Search over share of Se replaced by S for AlAgSe2 (I-42d). Target density: 4.87 g/cm³ ± 0.05 g/cm³. Method PBEsol, program unnamed. Runs are possible only at 0, 25, 50, 75 and 100 %.

Starting at 75 %: 4.30 g/cm³. The value falls short of the target. A probe at 50 % returns 4.59 g/cm³. The last two runs put the target at about 26 % on a straight line. The closest setting, 25 %, gives 4.84 g/cm³. That meets the target of 4.87 g/cm³ within tolerance. Search closed after three runs.